Which thickness of a film with (0001) faces yields the wanted electron affinity in Na3Sb (P6_3/mmc)

The goal is the thickness of a film with (0001) faces at which Na3Sb (P6_3/mmc) has an electron affinity of 2.17 eV, to within 0.01 eV. Each run uses PBEsol in VASP. The available settings are 4.7, 9.5, 14.2 and 18.9 Å. No others can be computed.

At 18.9 Å, the result is 2.31 eV.

The value from the first run is too high. That run used an extreme setting, so every remaining setting lies on one side. We try 14.2 Å next and get 2.28 eV.

The value moved toward the target but did not reach it. A run further on, at 4.7 Å, gives 2.17 eV.

That is within the tolerance, so no further run is needed. Total: three runs.